Among 9 crystals that contain aluminium, I look for one whose formation energy is 0.42 eV/atom within 0.08 eV/atom. Each candidate gets its own r2SCAN calculation in VASP.

The volume per atom of each candidate is known from earlier calculations and is listed below.

| candidate | structure | volume per atom (Å³) |
|---|---|---|
| TiAlPt | P6_3/mmc | 15.25 |
| Al2Ga | Cmcm | 16.23 |
| Al3InO6 | R3 | 9.42 |
| Al3In2N5 | R3m | 12.42 |
| Al2Ga2SbN3 | Pm | 14.86 |
| Nb12Al2GaSn | Fm-3 | 17.63 |
| Al2Sn | antifluorite | 24.39 |
| Y3Sc3AlN7 | Cm | 12.51 |
| Al2GaB3N6 | P31m | 8.35 |

I choose the next candidate using a trend seen earlier for crystals that contain aluminium: where the volume per atom is larger, the formation energy is mostly higher as well. My first run is for Al3InO6, and the result is -2.94 eV/atom. Below the target. A crystal with a larger volume per atom comes next, Nb12Al2GaSn with 17.63 Å³, giving -0.23 eV/atom. That is too low, so I take a crystal with a larger volume per atom next: Al2Sn, whose volume per atom is 24.39 Å³. It gives 0.39 eV/atom. This crystal meets the target, and I end the search.